# Finding the biaxial strain in the (001) plane that gives Ti3Cu4 (I4/mmm) a set mean nearest-neighbour distance

For Ti3Cu4 (I4/mmm), we search for the biaxial strain in the (001) plane that brings the mean nearest-neighbour distance to 2.53 Å. A result within 0.01 Å counts as a match. The method is PBEsol, and the program is VASP 6.6.1. Only the following settings are possible for the runs: -2.4, -1.2, 0, +1.2 and +2.4 %.

At 0 %, the first run gives 2.56 Å. It is known that stretching a crystal usually moves its atoms apart. The current value is too high, so the next setting was −2.4 %. This run gave 2.53 Å. This is within the tolerance, and the search is finished.